Screening crystals that contain gallium by formation energy

The task: among 11 crystals that contain gallium, find one with a formation energy of -0.3618 eV/atom, within 0.0200 eV/atom. Each candidate is calculated in turn with PBEsol in SIESTA 5.4.2.

We already have the mean atomic mass for all candidates:

```
candidate,structure,mean atomic mass (u)
GaAg3Pd3Sb,R3m,104.29
AlGa2InAsP3,Ima2,56.14
GaInP2,P3m1,61.62
GaPt2Re,Heusler,161.52
GaSb2AsP2,I-4m2,75.02
AlGa3As3P,Pm,61.49
Ga4As2PN,Amm2,59.21
Ga4Ni3,C2/m,65.00
Ga2CO,P-6m2,41.86
Ga2Cu,antifluorite,67.66
BaLiGaP2,I-4m2,55.19
```

Earlier results for crystals that contain gallium show a trend. Those with a higher mean atomic mass mostly have a higher formation energy. This guides the choice. For GaPt2Re, the first candidate, the calculation gives 0.1769 eV/atom. Too high. We move to a lower mean atomic mass and pick GaAg3Pd3Sb (104.29 u). The result is -0.1310 eV/atom. The linear estimate is a mean atomic mass of about 61.39 u. Nearest among the rest is AlGa3As3P, with 61.49 u. Its result is -0.3746 eV/atom. Close enough. This is the crystal with a result near -0.3618 eV/atom, and no more candidates are needed.